ZnO (wurtzite): finding the strain along [0001] under uniaxial stress that gives a chosen lattice thermal conductivity at 300 K

At which strain along [0001] under uniaxial stress does the lattice thermal conductivity at 300 K of ZnO (wurtzite) come to 43.44 W/(m K), within 0.20 W/(m K)? I answered this with PET-OMAD-S+D3(BJ) calculations in UPET. The available settings are -2, -1, 0, +1 and +2 %. No runs are possible between or beyond these values.

The first run, at 0 %, gave 42.46 W/(m K). The value is too low, and one run alone does not show the direction. A second run at +2 % gave 44.73 W/(m K).

A straight line through the last two runs reaches the target at about +0.9 %. The nearest setting available is +1 %, and it gave 43.43 W/(m K). Since this lies within the tolerance, no further runs were needed. The search took three runs in total.